Which of these 14 crystals of three elements reaches a minimum direct gap of 2.95 eV (within 0.20 eV)? We check one candidate after another with PW91 calculations in PySCF. The crystal structures had been relaxed with PBE before these calculations. For each candidate the mean atomic mass is already available:

```
candidate,mean atomic mass (u)
KNbO3 (Amm2),36.0
HfSiO4 (I4_1/amd),45.1
Al2InAs3 (P3m1),65.6
SiSn3O8 (C2/m),42.7
Si4Ge5Sn (I-4m2),59.4
ZrGeO4 (Cmmm),38.0
CsMgF3 (cubic perovskite),42.8
Al2InP3 (Pmm2),43.6
GaIn3O6 (R3),51.0
SnPbTe2 (P4/mmm),145.3
GeSn5N8 (Pm),55.6
SrTiO3 (P4mm),36.7
Ba4HfO6 (R-3c),74.9
Pb4SeS3 (R-3m),125.5
```

Among crystals of three elements, a higher mean atomic mass has mostly gone together with a smaller minimum direct gap in earlier results, which helps guide the choice here.

Starting with CsMgF3, we get 6.65 eV.

That is too high, so we pick a crystal with a higher mean atomic mass next: Ba4HfO6, whose mean atomic mass is 74.9 u. It gives 3.06 eV.

So this crystal matches within the tolerance, and the search stops here.